### Which of the crystals of two elements has the wanted band gap

Which of 8 crystals of two elements has a band gap of 1.1 eV, within 0.1 eV? The band gap is calculated for one candidate at a time, with PBE+D3 in SIESTA 5.4.2. All structures had been relaxed with r2SCAN first. That is a different method from the one used here.

Known values of the mean atomic mass for all candidates:

| candidate | mean atomic mass (u) |
|---|---|
| CdP2 (P2_1/c) | 58.1 |
| ZnP2 (P2_1/c) | 42.4 |
| Mg3P2 (Pn-3m) | 27.0 |
| GaAs (Pa-3) | 72.3 |
| Na3Sb (P6_3/mmc) | 47.7 |
| SiC (P3m1) | 20.0 |
| HgP2 (P2_1/c) | 87.5 |
| Na2S (antifluorite) | 26.0 |

We choose by mean atomic mass. For crystals of two elements, a higher mean atomic mass has mostly gone with a smaller band gap.

1. We begin with CdP2 and get 0.6 eV.
2. This is too low, so we need a lower mean atomic mass. ZnP2 has 42.4 u. Its result is 0.8 eV.
3. The result is below the target. We pick a crystal with a lower mean atomic mass. This is Mg3P2, at 27.0 u. It gives 1.1 eV.

This crystal fits. The search stops here.